Search over pressure for Pb (fcc): the density should come to 11.1 g/cm³ within 0.1 g/cm³. Calculations: PBE, GPAW 26.7.0. Only the settings 0, 1, 2 and 4 GPa are open for runs.

The first run, at 0 GPa, gives 10.8 g/cm³. So far the result is too low. Because pressure raises the density, the search moves to 1 GPa. The result there is 11.1 g/cm³. This meets the target within the tolerance, and no further runs are needed.